I want to find, among 12 crystals of space group P6_3/mmc, one with an elastic constant C33 of 287.3 GPa, within 10.0 GPa. I compute the candidates one after another with PET-OMAD-S in UPET.

Known values of the mean nearest-neighbour distance, from earlier calculations, for each candidate:

\begin{tabular}{lr}
\hline
candidate & mean nearest-neighbour distance (Å) \\
\hline
YAuO2 & 2.068 \\
GaAgO2 & 2.018 \\
LiNbO2 & 2.109 \\
LiInSn & 2.986 \\
NaNbO2 & 2.187 \\
InSiB & 2.386 \\
Hf3Be & 2.876 \\
LiZn3 & 2.647 \\
Li2CuP & 2.420 \\
Ta2PC & 2.293 \\
AlW4C3 & 2.208 \\
KNbO2 & 2.257 \\
\hline
\end{tabular}

In earlier results for crystals of space group P6_3/mmc, the ones with a larger mean nearest-neighbour distance have mostly shown a lower elastic constant C33. This guides which candidate I try next. For the first candidate, Li2CuP, the result is 91.0 GPa. Too low. The next candidate has a smaller mean nearest-neighbour distance: GaAgO2 (2.018 Å). The result is 418.6 GPa. A straight line through the last two results puts the target at a mean nearest-neighbour distance of about 2.179 Å. Among the remaining candidates, NaNbO2 comes nearest (2.187 Å). It gives 219.9 GPa. Drawing a straight line through the last two results gives a mean nearest-neighbour distance of about 2.130 Å for the target. Of those left, LiNbO2 is closest, at 2.109 Å. The result is 254.5 GPa. I estimate with a straight line through the last two results that the target lies at a mean nearest-neighbour distance of about 2.035 Å. The nearest remaining candidate, YAuO2 (2.068 Å), gives 285.5 GPa. This is the crystal sought. The search is complete.